For CdS (rock salt), we look for the share of Cd replaced by Mg that gives a volume per atom of 20.42 Å³ within 0.10 Å³, using PBE calculations in VASP 6.6.1. Runs are possible only at 0, 25, 50, 75 and 100 %, and the search therefore stays within this set.

We start at 0 % and obtain 20.80 Å³. The first run uses the outermost setting and returns a value that is too high, so every remaining candidate lies on one side of it. The next run uses 25 % and gives 20.18 Å³. The search ends without a match. Settings 0 % and 25 % sit next to each other and their results enclose 20.42 Å³, yet both miss the tolerance. The nearer one is 25 % at 20.18 Å³. Interpolating linearly between them gives roughly 15 %.